At which strain along [001] under uniaxial stress does the mean nearest-neighbour distance of V3Pt (Pm-3n) come to 2.4731 Å, within 0.0004 Å? Calculations with PET-OMat-S, carried out in UPET 0.3.1, are used to answer this. Only the settings 0, +1, +2 and +3 % are available for the runs.

The search begins at 0 %, where the result is 2.4765 Å. The first run, at the extreme setting, gave a value that was too high, which leaves only one direction open. The run at +2 % comes next and yields 2.4703 Å.

Drawing a straight line through the last two points puts the target near +1.1 %. The next run is therefore made at +1 %, the nearest available setting, and gives 2.4733 Å. The result agrees with the target of 2.4731 Å within the tolerance, so the search is complete after three runs.